# Selection of a crystal by formation energy from crystals that contain arsenic

The aim was to find which of 11 crystals that contain arsenic had a formation energy of 0.1554 eV/atom, within 0.0300 eV/atom. The formation energy was calculated for one candidate at a time with PBEsol in VASP.

Each candidate's mean atomic mass was available in advance and is tabulated here.

| candidate | structure | mean atomic mass (u) |
|---|---|---|
| AgBi3As2Te2 | P-4m2 | 142.48 |
| CaCdAsH | P4/mmm | 57.10 |
| Ga3In3Sb2AsP3 | Cm | 80.42 |
| MnCrNi2As2 | Pm | 62.36 |
| ZnCuAs | half-Heusler | 67.95 |
| NaMgAs | P4/nmm | 40.74 |
| NbAlTlAs2 | P-4m2 | 94.82 |
| TaAs | wurtzite | 127.94 |
| Sc2GaAs2P | P-6m2 | 56.74 |
| MnPbAsF | P4/nmm | 89.01 |
| In6AsP2N3 | P3m1 | 72.32 |

Earlier data on crystals that contain arsenic linked a higher mean atomic mass with a higher formation energy in most cases. This relation, limited to crystals that contain arsenic, directed the search. First, MnCrNi2As2 was calculated. Its formation energy came out as -0.1685 eV/atom. The result lay below the target. The next candidate, MnPbAsF, had a higher mean atomic mass (89.01 u) and gave -0.8971 eV/atom. The result for MnPbAsF moved away from the target, against the rule of thumb, so the mean atomic mass was not all that counted. The search continued. Since the value fell short of the target, AgBi3As2Te2 was chosen for its higher mean atomic mass of 142.48 u. Its result was 0.1532 eV/atom. This crystal met the target, so the search stopped here.